This memo records a search for the share of Se replaced by S at which GeSe2 (Ibam) has a mean nearest-neighbour distance of 2.39 Å, within 0.01 Å, using PBE+D3(BJ) in GPAW 26.7.0. Calculations can be carried out for 0, 25, 75 and 100 % only, and at no other setting.

The search starts at 100 %, which gives 2.25 Å. Result of the first run, made at an extreme setting: too low. This leaves settings on one side only. 25 % is run next and gives 2.33 Å.

Correct direction, insufficient step. Next: 0 %. Result: 2.39 Å. The target of 2.39 Å is met within tolerance, and the search stops here.